**A formation energy to order: picking from crystals that contain tungsten**

The search covers 13 crystals that contain tungsten, looking for one with a formation energy of −1.656 eV/atom, within 0.070 eV/atom. Each candidate is calculated separately with PBE in VASP 6.6.1.

The table shows the mean nearest-neighbour distance for every candidate, taken from earlier calculations.

| candidate | structure | mean nearest-neighbour distance (Å) |
|---|---|---|
| Ta2WSi4Ge | Pmm2 | 2.6346 |
| Ta2WSi6 | C222 | 2.5626 |
| HfW2MoN4 | P3m1 | 2.1969 |
| Hf2V2WMo | C2/m | 2.7672 |
| Al2WSnO8 | Cm | 1.8533 |
| ZnWO3 | C2/m | 1.9576 |
| TaWAs4 | Cmmm | 2.7722 |
| Nb2CrWN4 | P-3m1 | 2.1649 |
| ZrHfW2S8 | C2/m | 2.4605 |
| ZrTa2W3C6 | Cm | 2.1698 |
| WMo3N4 | P-6m2 | 2.1614 |
| Ti2W2C3N | Fmm2 | 2.1667 |
| ZrTiW2Si4 | Pm | 2.5306 |

A pattern from earlier results for crystals that contain tungsten helps here: those whose mean nearest-neighbour distance is larger mostly have a formation energy that is higher.

The first candidate is Ti2W2C3N, with a formation energy of −0.327 eV/atom.

The result is too high. Aiming lower, we pick a candidate with a smaller mean nearest-neighbour distance, namely Al2WSnO8 with 1.8533 Å, and obtain −2.290 eV/atom.

If the last two results are joined by a straight line, the target falls at a mean nearest-neighbour distance of roughly 1.9545 Å. Of the remaining crystals, ZnWO3 (1.9576 Å) is nearest, and it yields −1.615 eV/atom.

That matches the target of −1.656 eV/atom within the tolerance, so the search ends with this crystal.